The question is which strain along [001] under uniaxial stress gives TaMo3N4 (P2/m) a volume per atom of 10.40 Å³, to within 0.01 Å³. I answered it with PBE calculations in Quantum ESPRESSO. Runs are only available at 0, +0.75, +1.5 and +2.25 %.

A first run at +0.75 % gives 10.32 Å³. So far the result is too low. Because stretching a crystal usually gives it more volume, the setting moves to +2.25 %, which gives 10.40 Å³. This is within the tolerance, and the search is done.